# Adjusting the shear strain between [001] and [100] to obtain a target mean nearest-neighbour distance for Cu3Au3Sn2 (Amm2)

Calculations with LDA in the unnamed code were used to establish the shear strain between [001] and [100] at which Cu3Au3Sn2 (Amm2) attained a mean nearest-neighbour distance of 2.598 Å, with a tolerance of 0.001 Å. The grid of settings comprised 0, +1.12, +2.25 and +3.38 % only.

The search began at 0 %, where the value was 2.616 Å. The starting run was made at the end of the available range, and its value was too high. Only settings on one side were left, and +2.25 % was tried next. It gave 2.606 Å.

A linear estimate from the last two runs placed the target near +4.0 %, so the next run was made at +3.38 %, the closest available setting. It gave 2.598 Å. This agreed with the target of 2.598 Å within the tolerance, and no more runs were needed after three runs.